Among 11 crystals of three elements, we look for an extinction coefficient at 193 nm of 2.031, allowing a tolerance of 0.060. The extinction coefficient at 193 nm is computed with r2SCAN in VASP 6.6.1, one candidate at a time. Earlier calculations provide the minimum direct gap for every candidate. These values are collected below.

| candidate | structure | minimum direct gap (eV) |
|---|---|---|
| MgPbP2 | I-42d | 0.751 |
| AlCuO2 | P6_3/mmc | 2.866 |
| Mg2AsP7 | P1 | 0.828 |
| Mg3ZnSe4 | P-43m | 2.805 |
| LaAlO3 | R-3c | 4.457 |
| TiGeO4 | I-4 | 4.954 |
| CuBSe2 | I-42d | 1.719 |
| Ga2TeS2 | I4_1md | 2.592 |
| LaSO | Cmce | 2.396 |
| NaCdF3 | cubic perovskite | 5.236 |
| CuInS2 | P-4m2 | 0.350 |

Earlier results for crystals of three elements show a tendency for the extinction coefficient at 193 nm to be lower when the minimum direct gap is larger. This is used to guide the selection.

Starting with LaAlO3, we obtain an extinction coefficient at 193 nm of 0.965.

The value falls short of the target, so we turn to a smaller minimum direct gap and calculate LaSO (2.396 eV), which yields 1.223.

This is too low, so a crystal with a smaller minimum direct gap comes next: CuInS2, whose minimum direct gap is 0.350 eV. It gives 2.012.

This crystal matches the target of 2.031 within the tolerance and is the one that was looked for.